# Finding the share of F replaced by H that gives CaF2 (fluorite) a chosen density

This section looks for the share of F replaced by H that gives CaF2 (fluorite) a density of 2.44 g/cm³, allowing a tolerance of 0.07 g/cm³. The calculations were carried out with HSE06 in VASP. It should be said that runs could only be carried out at 0, 37.5, 50, 87.5 and 100 %, and no intermediate settings were considered.

I started at 37.5 %, which gives 2.63 g/cm³. As the value is too high and the right direction is not yet known, the next run was at 0 %. It gives 3.15 g/cm³.

A linear estimate based on the last two runs gives about 51 %. The nearest available setting is 50 %, and there the result is 2.46 g/cm³. As this falls within the tolerance, no further runs were needed.